Our task is to find, among 9 crystals of space group Fd-3m, a crystal whose volume per atom is 12.17 Å³, within 0.50 Å³. Each candidate is calculated in turn with SCAN, using VASP 6.6.1. The table below lists the mean atomic mass of each candidate, which is already known.

| candidate | mean atomic mass (u) |
|---|---|
| AlAu | 112.0 |
| Hf3N4 | 84.5 |
| LiAl | 17.0 |
| Pr2V2O7 | 45.1 |
| Ge3N4 | 39.1 |
| SnS2 | 60.9 |
| Sn3N4 | 58.9 |
| SnSe2 | 92.2 |
| Zr3N4 | 47.1 |

For crystals of space group Fd-3m, earlier results suggest that mean atomic mass and volume per atom mostly rise together. A candidate with a higher mean atomic mass is therefore likely to have a larger volume per atom, and we choose accordingly.

First we calculate Sn3N4 and find 13.19 Å³. Since we are above the target, we choose a crystal with a lower mean atomic mass. Zr3N4, at 47.1 u, gives 13.60 Å³. Here the rule of thumb fails: the result for Zr3N4 moved away from the target. The mean atomic mass alone does not fix the outcome, and we keep searching. Since we are above the target, we choose a crystal with a lower mean atomic mass. Ge3N4, at 39.1 u, gives 9.94 Å³. Joining the last two results by a straight line, we expect the target at a mean atomic mass near 44.0 u. The closest remaining candidate is Pr2V2O7 (45.1 u), which gives 12.04 Å³. This crystal meets the requirement, which completes the search.